A series of PBE calculations with CP2K was used to identify the biaxial strain in the (0001) plane at which the strain normal to the plane of Cd2TeSe (R3m) comes to -0.93 %, within 0.20 %. Calculations are available only at the following settings: -2.4, -1.2, +1.2 and +2.4 %.

The first run, at +2.4 %, gives -1.86 %.
It is known that a crystal that is stretched in a plane usually gets thinner across it. As the value so far was too low, the search moved to +1.2 %, where the result was -0.94 %.
This agrees with the target of -0.93 % within the tolerance, and the search ends after two runs.